At what pressure would the lattice thermal conductivity at 300 K of BaF2 (fluorite) reach 11.0 W/(m K), within 0.9 W/(m K)? Calculations with PBEsol in GPAW 26.7.0 were used to find out. Only a fixed set of settings was available for the simulations: 0, 2.5, 5, 7.5 and 10 GPa.

Starting at 10 GPa, the calculation returned 24.2 W/(m K). Since the first run, at one end of the settings, had landed too high, the remaining candidates all lay on one side of it. The calculation at 5 GPa followed and returned 16.6 W/(m K).

The result moved toward the target without reaching it, so the search continued to 2.5 GPa, which gave 11.5 W/(m K). This matched 11.0 W/(m K) closely enough, and the search was complete.